**On the choice of biaxial strain in the (10-10) plane for a given volume per atom of ZnCdO2 (P3m1)**

This search seeks the biaxial strain in the (10-10) plane for which ZnCdO2 (P3m1) has a volume per atom of 14.817 Å³, with a tolerance of 0.010 Å³. Each run is a SevenNet-l3i5 calculation performed in SevenNet. Calculations are available only at the following settings: -0.75, 0, +0.75 and +1.5 %.

The initial setting is 0 %. This gives 14.658 Å³. So far the value is too low. It is known that stretching a crystal usually gives it more volume. The search therefore moves to +0.75 %, and the result is 14.736 Å³. A straight line through the last two results reaches the target at about +1.53 %. The nearest available setting, +1.5 %, gives 14.813 Å³. This is within the tolerance around the target, and no further runs are needed. The search required three runs in total.